The goal is the strain along [111] under uniaxial stress at which BaZrO3 (cubic perovskite) has a transverse strain of −0.6 %, to within 0.1 %. Each run uses revPBE in SIESTA 5.4.2. The available settings are -2.4, -1.2, +1.2 and +2.4 %. No others can be computed.

A first calculation at −1.2 % gives 0.3 %. Current value: too high. Because a crystal that is stretched in one direction usually shrinks across it, we move to +2.4 %. Result: −0.6 %. That is within the tolerance, so no further run is needed. Total: two runs.